Target: an elastic constant C44 of 74 GPa, within 6 GPa. Candidates: 9 crystals that contain titanium. Method: r2SCAN in the unnamed code, one candidate at a time. Below is the formation energy for each candidate. These values come from earlier calculations.

| candidate | formation energy (eV/atom) |
|---|---|
| TiMoGe (P3m1) | -0.002 |
| TiMoN2 (P6_3/mmc) | -1.077 |
| Sc3TiN4 (Pm-3m) | -2.118 |
| TiTaRuW (F-43m) | -0.118 |
| TiNbRuMo (F-43m) | -0.388 |
| TiAlIr (I4mm) | -0.803 |
| Ti2InNi2P (R3m) | -0.618 |
| TiNb2SiC4 (P3m1) | -0.138 |
| Ti2TaNbC4 (P4/mmm) | -0.932 |

Earlier results for crystals that contain titanium show that those with a higher formation energy mostly have a lower elastic constant C44. This guides the choice. First candidate: TiTaRuW. Result: 66 GPa. Too low. We pick a candidate with a lower formation energy, TiNb2SiC4 (-0.138 eV/atom). The result is 58 GPa. TiNb2SiC4 goes the wrong way. The formation energy alone does not decide the result. We continue. Being too low, the value called for a crystal with a lower formation energy. Ti2InNi2P, at -0.618 eV/atom, was chosen and gave 78 GPa. Done. Ti2InNi2P gives 78 GPa, which meets the target. Total: three runs.